Screening crystals that contain gold for a target elastic constant C13

The aim is to find which of 14 crystals that contain gold has an elastic constant C13 of 26.1 GPa, to within 3.0 GPa. The elastic constant C13 is calculated for one candidate at a time with PET-OMat-S in UPET 0.3.1.

For reference, the table below lists the formation energy of every candidate from previous calculations.

| candidate | structure | formation energy (eV/atom) |
|---|---|---|
| Al5In3Au4 | P-42m | -0.336 |
| InAgAuPd | P3m1 | -0.112 |
| CaAuSb | P6_3mc | -0.816 |
| Mn2NiAuAs2 | R3m | -0.060 |
| GaCoAgAu | P4mm | 0.001 |
| In4AgAu | P4/mmm | -0.150 |
| InCuAuBi | P3m1 | -0.049 |
| Li2TiAu | P4/mmm | -0.044 |
| Cd3CoAgAu3 | P4mm | 0.034 |
| InAuTe2 | P3m1 | -0.222 |
| NiAuSb2 | P-3m1 | -0.184 |
| CuAu2Pt3Sn6 | P-3m1 | -0.361 |
| CuAuSn2 | P-6m2 | -0.126 |
| CuAuAs | P4/nmm | 0.154 |

Among crystals that contain gold, a higher formation energy has mostly gone with a higher elastic constant C13 in earlier results. The search uses this to pick the next candidate. The first calculation, for Mn2NiAuAs2, gives an elastic constant C13 of 82.7 GPa. Since this lies above the target, the next candidate is CuAu2Pt3Sn6, with a lower formation energy of -0.361 eV/atom. It gives 74.6 GPa. This is too high, so a crystal with a lower formation energy is tried next: CaAuSb, whose formation energy is -0.816 eV/atom. It gives 26.1 GPa. At 26.1 GPa, CaAuSb falls within the tolerance, and the search ends after three runs.